### Screening crystals that contain indium for a target maximum zone-centre phonon frequency without LO shift

I want to find which of the 10 crystals that contain indium reaches a maximum zone-centre phonon frequency without LO shift of 729 cm⁻¹, within 20 cm⁻¹. To answer this I calculate one candidate at a time with PBE+D3 in CP2K 2026.2.

Earlier calculations give the volume per atom for each candidate, as follows.

```
candidate   structure  volume per atom (Å³)
AgInTe2         I-42d                 33.95
AlIn2AsN2        P3m1                 17.46
AlIn3As3N        P3m1                 24.05
AlInBiAs         Pmm2                 30.69
InBPN            P3m1                 13.98
In3AsP2          P3m1                 27.12
Cs2LiInBr6      Fm-3m                 33.84
In2AsP            R3m                 27.64
GaInS2            R3m                 24.19
InBPN           P-6m2                 18.10
```

Earlier results for crystals that contain indium show that those with a larger volume per atom mostly have a lower maximum zone-centre phonon frequency without LO shift. This relation guides the choice among the candidates.

1. The first calculation, for AlInBiAs, gives a maximum zone-centre phonon frequency without LO shift of 309 cm⁻¹.
2. The value lies below the target, which points to a smaller volume per atom. The next candidate is InBPN (P-6m2), with 18.10 Å³, and it yields 733 cm⁻¹.

This crystal meets the criterion, so I stopped after two runs.